## Volume per atom of MgCd2Sn2S5 (Imm2) against biaxial strain in the (010) plane, aiming for a target value

This search looks for the biaxial strain in the (010) plane giving MgCd2Sn2S5 (Imm2) a volume per atom of 20.319 Å³, with a tolerance of 0.040 Å³. Each run is an LDA calculation in CP2K 2026.2. Runs can only be done at -0.8, 0, +0.8 and +1.6 %. Nothing in between is available.

The first run, at +0.8 %, gives 20.793 Å³.
-0.8 % was chosen next because stretching a crystal usually gives it more volume and the last value was too high. It comes out at 20.301 Å³.
That is near enough to 20.319 Å³. Search finished after two runs.
For the record, interpolation gives about -0.741 % as the setting for exactly 20.319 Å³.